The aim is to find the thickness of a hydrogen-capped film with (110) faces at which GeSiC2 (I-42d) has an ionisation energy of 4.818 eV to within 0.005 eV. Each run is a PBE calculation in GPAW 26.7.0. The accessible settings are limited to 6.4, 7.9, 9.5 and 11.1 Å.

We start at 11.1 Å and obtain 4.800 eV.

At the end of the range, the first run fell short of the target. That leaves the settings on one side only. With 9.5 Å, the result is 4.819 eV.

This meets the target within the tolerance, which ends the search.